Search over strain along [0001] under uniaxial stress for the target band gap of LiNbCl6 (R-3)

The task is to determine the strain along [0001] under uniaxial stress that brings the band gap of LiNbCl6 (R-3) to 2.027 eV within 0.006 eV. All runs use PBEsol in VASP. The set of permitted settings is -2.4, -1.6, -0.8 and 0 %. Runs outside this set are not possible.

A first calculation at -0.8 % returns 2.040 eV. The value is too high, and the direction of change is not yet known. A second run at -2.4 % gives 1.980 eV. The target lies between the results at -2.4 % and -0.8 %, so the next run is at -1.6 %, between the two. It gives 2.010 eV. The results for the adjacent settings -1.6 % and -0.8 % enclose 2.027 eV, yet each lies outside the tolerance. The closest result belongs to -0.8 % and amounts to 2.040 eV. Joining the two results by a straight line gives an estimate of about -1.15 % for the target.